Using PET-MAD-S 1.6 in UPET 0.3.1, we search for the strain along [001] under uniaxial stress at which the volume per atom of ZrO2 (I4_1/amd) equals 14.326 Å³ to within 0.005 Å³. The calculations, however, can be carried out only at -1, -0.5, 0, +0.5 and +1 %, so any answer has to come from among these settings.

Starting at 0 %, we obtain 14.379 Å³.

We know that stretching a crystal usually gives it more volume. With the current value too high, this points us toward -1 %, and the run there gives 14.324 Å³.

That falls within the tolerance, so no further runs are needed, and the search is complete after two runs.